### The band gap of crystals that contain oxygen: finding a suitable crystal

Our task is to find, among 12 crystals that contain oxygen, a crystal whose band gap equals 1.599 eV within 0.100 eV. Calculations with r2SCAN+D4 in VASP 6.6.1 are carried out for one candidate at a time. The crystal structures used here had previously been relaxed with PBEsol.

Each candidate's mean atomic mass is known already, and the table below lists it.

```
candidate  structure  mean atomic mass (u)
AlGaIn2O6         R3                 42.23
Cu3AuO2         R-3m                 69.93
NaClO4      P4_2/nmc                 20.41
AlGaCu2O4      P-3m1                 35.97
Cs2IBrO6          Cm                 56.86
In3SbO6           R3                 56.22
MgO         wurtzite                 20.15
RbAlO2         Fd-3m                 36.11
AlGaO3            R3                 28.94
CsInO2      P6_3/mmc                 69.93
AlInO3           R3c                 37.96
In2O3           Pbcn                 55.53
```

Since earlier results for crystals that contain oxygen show that a higher mean atomic mass mostly accompanies a smaller band gap, we let the mean atomic mass guide the choice.

The first candidate is MgO. Its band gap comes out as 4.118 eV.

The value lies above the target, which points to a crystal with a higher mean atomic mass. For In2O3, with 55.53 u, the result is 1.560 eV.

This meets the requirement, and the search is complete after two runs.